At which pressure does K2NbSbO6 (P4/mmm) have a lattice parameter c of 7.7499 Å, within 0.0100 Å? Calculations with PBEsol in VASP 6.6.1 provide the answer. It is worth keeping in mind that the runs are limited to a fixed set of settings, namely 0, 5, 10, 15 and 20 GPa.

Our first run is at 0 GPa. It gives 7.9372 Å. Our current result is too high. We know from physics that pressure usually shortens the lattice parameters. This points to 5 GPa as the next setting, and the calculation gives 7.8678 Å. The linear estimate from the last two runs is about 13.5 GPa. The nearest available setting is 15 GPa, and there the value is 7.7523 Å. Since this lies within the tolerance, no further runs are needed. In total the search took three runs.